## Search among films that contain oxygen for a crystal with a given electron affinity

Calculations with PBEsol in GPAW were run on one candidate at a time to find which of 11 films that contain oxygen had an electron affinity of 3.95 eV, within 0.09 eV. The following values of band gap, one per candidate, came from earlier calculations.

| candidate | crystal structure | film | band gap (eV) |
|---|---|---|---|
| Y2Si2O7(110) | C2/m | 10.7 Å | 4.3 |
| TiZnO3(0001) | R-3 | 9.2 Å | 3.1 |
| ZnSb2O6(001) | P4_2/mnm | 9.3 Å | 0.9 |
| AlHO2(001) | Pa-3 | 7.1 Å | 4.1 |
| SrHf2PbO6(100) | I-42m | 11.4 Å | 2.9 |
| ZrTiO4(100) | Pmn2_1 | 7.8 Å | 3.8 |
| TiMoN2O2(001) | C2/m | 6.3 Å | 1.3 |
| ZrO2(100) | P2_1/c | 10.1 Å | 3.5 |
| Mg2SiGeO6(100) | – | 10 Å, Ge at the surface | 2.7 |
| YTaO4(100) | P2_1 | 15.3 Å | 2.9 |
| Ga2O3(0001) | R-3c | 6.7 Å | 3.1 |

Candidates were picked using a trend seen in earlier results for films that contain oxygen, where those with a larger band gap mostly showed a smaller electron affinity.

The search began with TiZnO3(0001), whose electron affinity came out as 3.36 eV. To bring the value up toward the target, SrHf2PbO6(100) was taken next for its smaller band gap of 2.9 eV. The result was 2.80 eV. SrHf2PbO6(100) went against the expected trend, moving the result away from the target. Since band gap did not account for this alone, the search continued. To bring the value up toward the target, Mg2SiGeO6(100) was taken next for its smaller band gap of 2.7 eV. The result was 4.00 eV. The tolerance was met with this crystal, and the search ended.